## The density of crystals that contain copper: a screening study

We search 9 crystals that contain copper for a crystal whose density is 3.172 g/cm³ to within 0.200 g/cm³. Each candidate is calculated separately with PBE+D3(BJ), using VASP. The following table lists the candidates together with their known mean atomic mass.

```
candidate    structure  mean atomic mass (u)
AlCuCl4           P2/m                    39
Na2CuBr2Cl        P3m1                    51
ZnCu         CsCl type                    64
CuSbCl4           C2/m                    55
Cu2Sb2S5         P-3m1                    59
KCuF2           P4/mmm                    35
Cu2WSe2S2         Fmm2                    76
CuIrAs2I2       P2_1/c                   110
CuAu3Sn2Sb2       P2/m                   142
```

For crystals that contain copper, earlier results suggest that the density is mostly higher where the mean atomic mass is higher. We use this as a guide. Na2CuBr2Cl is the first candidate. Its result is 3.856 g/cm³. The result is too high. Going to a lower mean atomic mass leads us to AlCuCl4 (mean atomic mass 39 u), with a result of 3.110 g/cm³. AlCuCl4 meets the target with 3.110 g/cm³, after two runs.